We look for the strain along [0001] under uniaxial stress at which the minimum direct gap of Al3GaO6 (R3) reaches 4.88 eV within 0.01 eV, and answer this with PBE+D3(BJ) calculations in CP2K 2026.2. Before these calculations, the crystal structures are relaxed with PBEsol. The available settings are 0, +1, +2 and +3 %, and no others.

We start at +1 % and obtain 4.80 eV. The result falls short of the target, but one run alone does not indicate the direction. A second run at +2 % gives 4.71 eV.

From a linear estimate through the last two runs, the target lies at about +0.1 %. The closest setting we can use is 0 %, which gives 4.88 eV. This is close enough to the target of 4.88 eV, which ends the search after three runs.